The aim is to find the biaxial strain in the (001) plane at which the band gap of Ca2Mg2OF6 (Pmmn) reaches 6.33 eV, within 0.01 eV. This is determined by a series of HSE06@PBE calculations in GPAW 26.7.0. The geometries were taken from an earlier relaxation with PBEsol. Within this study, a crystal can be evaluated at -2, -1, 0, +1 and +2 % only.

The first run, at 0 %, gives 6.48 eV. The result lies above the target. To establish which way to proceed, the calculation is repeated at −1 %, with the result 6.55 eV. A straight line through the last two results reaches the target at about +2.1 %. The nearest available setting, +2 %, gives 6.33 eV. This value satisfies the tolerance, and the search therefore ends.